Question: which of 9 crystals of space group Pbam reaches a formation energy of -2.6647 eV/atom, within 0.0800 eV/atom? I answer it one calculation at a time, with r2SCAN in the unnamed code.

The mean nearest-neighbour distance of every candidate is already known from earlier calculations. I list them here.

\begin{tabular}{lr}
\hline
candidate & mean nearest-neighbour distance (Å) \\
\hline
Ca2Ir2O5 & 2.06 \\
Nb2Se5 & 2.42 \\
Zn2SiO4 & 1.85 \\
Mg2SnO4 & 2.03 \\
Ca2Mn2O5 & 2.00 \\
Nb2Pd3Te8 & 2.66 \\
Cd2SiO4 & 1.94 \\
HfCd2O4 & 2.13 \\
Ca2Cr2O5 & 2.01 \\
\hline
\end{tabular}

My choice follows earlier results for crystals of space group Pbam, in which the formation energy is mostly higher where the mean nearest-neighbour distance is larger.

I start with Nb2Pd3Te8. Its formation energy comes out at -0.4862 eV/atom.

Too high. Moving to a smaller mean nearest-neighbour distance, the next choice is Ca2Cr2O5 (2.01 Å), which yields -2.6759 eV/atom.

So this is the one, and I stop here.